# Looking among films with (001) faces for a set ionisation energy

Which of 12 films with (001) faces has an ionisation energy of 4.385 eV, to within 0.100 eV? The ionisation energy is calculated with TPSS in VASP 6.6.1, one candidate at a time. Geometries come from an earlier relaxation with PBEsol.

Values of band gap for the candidates come from earlier calculations and are given below.

| candidate | crystal structure | film | band gap (eV) |
|---|---|---|---|
| Ti2SeO3(001) | – | 9 Å, Se at the surface | 1.7 |
| HfO2(001) | P2_1/c | 7.8 Å | 4.5 |
| Si(001) | C2/m | 14.1 Å, H-capped | 0.8 |
| LuN(001) | rock salt | 7.0 Å | 0.3 |
| Sr2TiO4(001) | I4/mmm | 12.5 Å | 2.2 |
| BaSnPbO4(001) | – | 13 Å, Pb at the surface | 2.4 |
| TiGeO4(001) | P2_1/c | 7.4 Å | 2.1 |
| TaInO4(001) | P2/c | 7.8 Å | 2.9 |
| Ti2SO3(001) | – | 9 Å, S at the surface | 2.1 |
| HfTiO4(001) | – | 7 Å, O at the surface | 3.2 |
| TiO2(001) | – | 9 Å, O at the surface | 2.7 |
| BiS2(001) | C2/m | 4.4 Å | 1.7 |

In earlier results for films with (001) faces, the ionisation energy was mostly higher where the band gap was larger. This rule, limited to films with (001) faces, informs the selection. First candidate: Ti2SeO3(001). It gives 6.736 eV. Too high. The next candidate should have a smaller band gap, so LuN(001) (0.3 eV) is tried. It gives 3.159 eV. Linear estimate from the last two results: a band gap of about 0.8 eV. The closest remaining candidate is Si(001), at 0.8 eV. It gives 4.851 eV. The search ended without a match. The results so far and the rule guiding the search put the band gap of the wanted crystal between 0.3 eV and 0.8 eV. No untried candidate falls in that range. The closest result was that of Si(001), at 4.851 eV.